I look for an effective hole mass of 0.22 mₑ, within 0.05 mₑ, among 12 crystals of space group P6_3/mmc. The calculations are done with PBE in VASP 6.6.1, one crystal at a time.

For each candidate the minimum direct gap is already available from earlier calculations. I list them here.

\begin{tabular}{lr}
\hline
candidate & minimum direct gap (eV) \\
\hline
LiBeBi & 1.3 \\
AlBiO3 & 1.6 \\
LiBeSb & 1.5 \\
NaNbS2 & 1.4 \\
ScTlS2 & 1.7 \\
PbSe & 1.2 \\
LiAlC & 1.8 \\
BaSnS3 & 0.5 \\
AlInO3 & 2.5 \\
PbClF & 3.6 \\
SrTiO3 & 1.8 \\
LiBeAs & 1.8 \\
\hline
\end{tabular}

For crystals of space group P6_3/mmc, I know from earlier results that the effective hole mass mostly rises with the minimum direct gap. Where I need a larger effective hole mass, I pick a candidate whose minimum direct gap is larger.

I start with LiAlC, whose effective hole mass comes out at 0.61 mₑ.

The result is too high. The next candidate should have a smaller minimum direct gap, so I take LiBeBi, with 1.3 eV, and obtain 0.20 mₑ.

That is within the tolerance, so this is the crystal I was looking for.